Goal: among 13 crystals of space group I-4m2, a crystal with an electronic permittivity of 4.509 (within 0.200). Each candidate was run singly with PBEsol in the unnamed code. The table below records the minimum direct gap of the candidates, taken from earlier calculations.

| candidate | minimum direct gap (eV) |
|---|---|
| TiSnO4 | 2.739 |
| MgZn4Te5 | 1.358 |
| Mg2Zn2CdTe5 | 1.337 |
| AlGa4P5 | 1.441 |
| LuScNb2O8 | 3.587 |
| Ti2SiGeO8 | 2.831 |
| LuScAs2O8 | 3.812 |
| Hf2SiGeO8 | 4.802 |
| AlGa2In2P5 | 1.323 |
| Zn3Be2SeS4 | 2.714 |
| Mg2Zn3SeS4 | 2.297 |
| LuScTa2O8 | 3.986 |
| AlGa2P3 | 1.671 |

Among crystals of space group I-4m2, a larger minimum direct gap had mostly gone with a lower electronic permittivity in earlier results. The search was steered by this.

First candidate: Mg2Zn3SeS4. Its electronic permittivity came out as 5.398.

Result too high. Moved to a larger minimum direct gap with TiSnO4 (2.739 eV): 5.348.

The last result was above the target. Next was Ti2SiGeO8, chosen for its larger minimum direct gap of 2.831 eV, and it gave 5.949.

Ti2SiGeO8 went the wrong way, against the rule of thumb. The minimum direct gap evidently did not decide the result alone. Continued. Result too high. Moved to a larger minimum direct gap with LuScNb2O8 (3.587 eV): 4.499.

The value fell within the tolerance, so the search ended with this crystal.